Searching crystals that contain phosphorus for a given band gap

The search covers 8 crystals that contain phosphorus. Target: a band gap of 1.270 eV, within 0.050 eV. Each candidate is calculated in turn, with HSE06@PBE in GPAW 26.7.0. Structure relaxation used a different method: PBEsol. The table below gives the known mean atomic mass of each candidate.

```
candidate,mean atomic mass (u)
Al2GaP3 (P3m1),36.10
B3AsP2 (I-4m2),28.22
BaLiGaP2 (I-4m2),55.19
KZnP (P-6m2),45.15
B2PN (Pmc2_1),16.65
Ga2AsP (C2/m),61.34
Al2In3SbP4 (Cm),64.41
Rb2BaMgP2O8 (P-3m1),37.32
```

The choice is guided by earlier results for crystals that contain phosphorus. There, a higher mean atomic mass usually means a smaller band gap.

Ga2AsP is calculated first. It gives 1.020 eV. This undershoots. The search turns to BaLiGaP2, whose mean atomic mass is lower at 55.19 u. The result is 1.060 eV. By a linear estimate, the target lies near a mean atomic mass of 22.90 u. The next candidate is B3AsP2 (28.22 u), the closest left. It gives 1.777 eV. The linear estimate calls for a mean atomic mass near 47.29 u. The closest remaining candidate is KZnP, with 45.15 u. The result is 1.705 eV. The search ends without a match. Based on the results so far and the rule that guided the search, the wanted crystal should have a mean atomic mass between 45.15 u and 55.19 u. No untried candidate falls in that range. The closest result was that of BaLiGaP2, at 1.060 eV.